We want a crystal with a Debye temperature of 326.9 K, to within 6.0 K, from a list of 10 crystals of space group Immm. The calculations, with EAM in LAMMPS, go one candidate at a time. For each of the candidates, the volume per atom is known from previous calculations:

```
candidate	volume per atom (Å³)
Ni5Pd2	12.208
Fe2Ni3	11.213
Fe2NiCu2	11.667
Co2NiCu2	11.338
Ag2Mo	17.308
CoMo3	14.966
Fe3Co	11.535
Ni2Pd	12.412
NiAg2	15.431
AlCu2Ag2	15.206
```

The choice of candidates is guided by what earlier results show for crystals of space group Immm: a larger volume per atom usually comes with a lower Debye temperature.

For AlCu2Ag2, tried first, the Debye temperature is 268.6 K. The last result lies below the target, which calls for a smaller volume per atom. The candidate Ni5Pd2, at 12.208 Å³, yields 345.5 K. Following a straight line through the latest pair of results gives a volume per atom of about 12.933 Å³. At 12.412 Å³, Ni2Pd is the closest candidate left, and it gives 326.2 K. This result is within the tolerance, and so this crystal is the answer to the search.